Selecting from crystals of space group C222 by formation energy

Calculations with WC in SIESTA are used to find which of 14 crystals of space group C222 has a formation energy of -2.500 eV/atom to within 0.100 eV/atom, treating one candidate at a time. The volume per atom of each candidate is known from earlier calculations and is listed below.

```
candidate  volume per atom (Å³)
Ti2SnO6                   20.88
Zr2HfGeS8                 23.44
Nb3VO8                    11.33
TaNb3O8                   11.74
CuAuSn8                   24.58
In6AsP5                   26.36
HfNb3O8                   12.24
AgAuSn8                   25.45
CoAuSn8                   23.65
AuPdSn8                   24.70
Zr2HfTiO8                 13.45
Ti2NbVO8                  11.67
Al6AsP5                   21.18
Ti2GeO6                   18.90
```

Earlier results for crystals of space group C222 show that those with a larger volume per atom mostly have a higher formation energy. This guides the choice of candidates.

The first candidate is Al6AsP5, with a calculated formation energy of -0.572 eV/atom. This is above the target, so a crystal with a smaller volume per atom is taken next. The choice is HfNb3O8, whose volume per atom is 12.24 Å³, and it gives -2.893 eV/atom. From the last two results, a straight line gives a volume per atom of about 13.75 Å³ as the estimate for the target. The candidate closest to it among those remaining is Zr2HfTiO8 (13.45 Å³), for which the calculation gives -3.478 eV/atom. The result for Zr2HfTiO8 moved away from the target, contrary to the rule of thumb, which shows that the volume per atom is not the only factor. The search continues. As the value is too low, a candidate with a larger volume per atom is selected, namely Ti2GeO6, with 18.90 Å³. Its result is -2.536 eV/atom. The crystal thus meets the target of -2.500 eV/atom, and the search concludes.